### The mean nearest-neighbour distance of Hf3Al4C6 (R-3m) as a function of biaxial strain in the (0001) plane

The question here: at what biaxial strain in the (0001) plane does the mean nearest-neighbour distance of Hf3Al4C6 (R-3m) reach 2.0898 Å, within 0.0010 Å? We answer it with PBEsol calculations in the unnamed code. Only the settings -2.25, -1.5, -0.75 and 0 % can actually be computed here.

A first run at 0 % comes out at 2.1086 Å. The current value is too high. From physics, stretching a crystal usually moves its atoms apart, so the search moves on to -0.75 %. The result is 2.0995 Å. Drawing a straight line through the last two results, we expect the target at about -1.55 %. At -1.5 %, the nearest setting we can use, the result is 2.0904 Å. That meets the target, so we stop after three runs.